Using evGW0@r2SCAN in VASP, we search for the share of Ga replaced by In at which AgGaS2 (R-3m) has a band gap of 2.03 eV, to within 0.02 eV. All structures used here were relaxed beforehand with r2SCAN. Calculations are available only at 0, 33.3, 66.7 and 100 %.

The first run, at 100 %, gives 2.17 eV.

At the extreme setting the first result was too high, which leaves settings on one side only. The next run, at 66.7 %, gave 2.15 eV.

The direction was correct but the step too small. The run at 0 %, beyond the last one, yields 1.84 eV.

A straight line through the two most recent points meets the target near 41 %. The run at 33.3 %, the nearest possible setting, yields 2.04 eV.

With this, the search for 2.03 eV is complete after four runs.